Finding the strain along [001] under uniaxial stress at which WMoSe4 (Pmmn) reaches a chosen minimum direct gap

We wish to determine the strain along [001] under uniaxial stress that brings the minimum direct gap of WMoSe4 (Pmmn) to 0.99 eV, to within 0.01 eV. The calculations are made in GPAW with LDA. All structures had been relaxed beforehand, using PBE+D3(BJ). The calculations can be carried out only at the following settings: -4.5, -3, -1.5 and 0 %.

To begin with, we try 0 %, and the result is 1.03 eV. Since the first run sat at the edge of the available settings and its value was too high, the remaining settings all lie on one side. Of these, -3 % is tried next and gives 0.95 eV.

The last two runs define a straight line, which crosses the target at approximately -1.5 %. At the nearest available setting, -1.5 %, we obtain 0.99 eV. Since this value is close enough to the target of 0.99 eV, the search is complete. It took three runs.